**Setting the minimum direct gap of BPO4 (I-4) by varying the biaxial strain in the (001) plane**

For BPO4 (I-4), we look for the biaxial strain in the (001) plane that brings the minimum direct gap to 7.44 eV, within 0.01 eV. The runs are done with PBEsol in Quantum ESPRESSO 7.5. Runs can only be done at 0, +0.75, +1.5 and +2.25 %. Nothing in between is available.

The first run, at 0 %, gives 7.54 eV. With the first run at an extreme setting giving too high a value, there was only one way to go, and +0.75 % was run next, giving 7.48 eV.

Joining the last two results by a straight line gives about +1.25 % for the target. At +1.5 %, the nearest setting, the result is 7.42 eV. The target lies between the results for +0.75 % and +1.5 %, two neighbouring settings, but neither result is within the tolerance. The closest is +1.5 %, with 7.42 eV. A straight line between the two results reaches 7.44 eV at about +1.25 %.